We look for the biaxial strain in the (0001) plane at which the volume per atom of Cu2Pt (P-3m1) reaches 13.121 Å³ within 0.010 Å³, and answer this with PET-MAD-S 1.6 calculations in UPET 0.3.1. Calculations are possible at 0, +0.5, +1 and +1.5 % and at no intermediate or further settings.

The search begins at 0 %, where the result is 13.046 Å³.

The current result is too low. It is known that stretching a crystal usually gives it more volume. The search accordingly steps to +0.5 %, where the value becomes 13.119 Å³.

This lies within the tolerance of the target, so the search ends.